Adjusting biaxial strain in the (110) plane to reach a specified density in Al2GaAs3 (I-4m2)

Target: a density of 4.15 g/cm³ (tolerance 0.01 g/cm³) for Al2GaAs3 (I-4m2), to be reached by adjusting the biaxial strain in the (110) plane. Method SCAN, code VASP 6.6.1. The available settings are 0, +1, +2 and +3 %, and runs at any other setting are not possible.

At 0 %, the result is 4.23 g/cm³. The result so far is too high, and stretching a crystal usually lowers its density. This points to +2 %. Result: 4.15 g/cm³. This is within the tolerance, and the search ends after two runs.